Among 14 crystals that contain aluminium, we look for one whose band gap comes to 3.15 eV, allowing 0.10 eV either way. We calculate the band gap with PBE in ABINIT, one crystal at a time. The crystal structures used here were relaxed beforehand with a different method, LDA.

Before we start, it helps to look at the known mean atomic mass of each candidate, listed below.

| candidate | structure | mean atomic mass (u) |
|---|---|---|
| TiAlWC | P-6m2 | 67.67 |
| AlGaP2O8 | C2 | 23.89 |
| Al3BN4 | P-43m | 18.47 |
| GaAlN2 | Pmc2_1 | 31.18 |
| TiAlWC | P6_3mc | 67.67 |
| GaAlN2 | Pm | 31.18 |
| GaAlSb2 | P3m1 | 85.06 |
| AlSb | wurtzite | 74.37 |
| Al2Ga2InP5 | Imm2 | 46.31 |
| AlCu3 | Fm-3m | 54.41 |
| Al3SbN4 | P-43m | 32.34 |
| LaAl2BiO6 | P4/mmm | 49.78 |
| Ti3Al | Fm-3m | 42.65 |
| AlRu3 | Fm-3m | 82.55 |

Earlier results for crystals that contain aluminium show that those with a higher mean atomic mass mostly have a smaller band gap. We can use this to guide our choice among the candidates.

First we take AlSb, for which the band gap is 1.06 eV. Too low. So the next pick has a lower mean atomic mass. LaAl2BiO6, with 49.78 u, gives 3.14 eV. This matches the target of 3.15 eV, so this crystal is the one we were looking for. The search took two runs.